Search over biaxial strain in the (001) plane for a prescribed mean nearest-neighbour distance of InNi2Sn (Heusler)

The aim here is to find the biaxial strain in the (001) plane for which InNi2Sn (Heusler) has a mean nearest-neighbour distance of 2.721 Å, to within 0.001 Å. Calculations were carried out with VASP at the vdW-DF-cx level. Runs are available at -2, -1, 0, +1 and +2 % and at no other settings.

The initial setting of 0 % results in 2.708 Å. The value obtained so far is too low. Since stretching a crystal usually moves its atoms apart, the next run was made at +2 %, which gives 2.721 Å. As this falls within the tolerance, the search stops, having taken two runs in total.